At which biaxial strain in the (0001) plane does the volume per atom of SiC2 (P-3m1) reach 8.964 Å³, within 0.020 Å³? This is answered with r2SCAN calculations in VASP. The available settings are -1, -0.5, 0, +0.5 and +1 %. Runs at other values are not possible.

A first calculation at 0 % gives 9.135 Å³. So far the result is too high. From physics we know that stretching a crystal usually gives it more volume. Following that, the next run is at -1 %, which gives 8.971 Å³. This is within the tolerance, so the search stops here.